The task is to find, among 13 crystals of space group R-3m, one with an elastic constant C33 of 101.86 GPa within 10.00 GPa. Candidates are calculated one after another using LDA in SIESTA.

The following table gives the volume per atom for each candidate, as found in earlier calculations.

| candidate | volume per atom (Å³) |
|---|---|
| Bi2Te2Se | 31.51 |
| Mg2ZnCdO4 | 10.01 |
| LiAu3O2 | 15.13 |
| ZrPbN2 | 14.34 |
| AlAu | 16.23 |
| Bi2Te2S | 30.25 |
| YAlN2 | 11.10 |
| Bi4Te3Se3 | 30.32 |
| HgSnS2 | 21.41 |
| SrSi2 | 23.02 |
| Bi2S3 | 24.42 |
| LiAgH2 | 8.82 |
| LiYTe2 | 26.82 |

Previous work on crystals of space group R-3m shows that a larger volume per atom mostly comes with a lower elastic constant C33, which gives us a sensible order in which to try the candidates.

1. For ZrPbN2, the first candidate, the calculated elastic constant C33 is 340.24 GPa.
2. The value lies above the target, and the next choice is therefore Bi2Te2S, with a larger volume per atom of 30.25 Å³. Its result is 48.51 GPa.
3. A straight line through the last two results puts the target at a volume per atom of about 27.34 Å³. Of the remaining candidates, LiYTe2 comes nearest (26.82 Å³), and it gives 62.81 GPa.
4. From a straight line through the two most recent results, we need a volume per atom of about 17.45 Å³. AlAu, with 16.23 Å³, is the closest of the remaining candidates and gives 265.87 GPa.
5. A linear estimate from the last two results suggests a volume per atom of about 24.78 Å³. Among those left, Bi2S3 is nearest, with 24.42 Å³. Its result is 55.64 GPa.
6. The last two results, joined by a straight line, point to a volume per atom near 22.62 Å³. We therefore try SrSi2 (23.02 Å³), the nearest remaining candidate, and obtain 100.28 GPa.

As this falls within the tolerance, the search ends with this crystal, after six runs in total.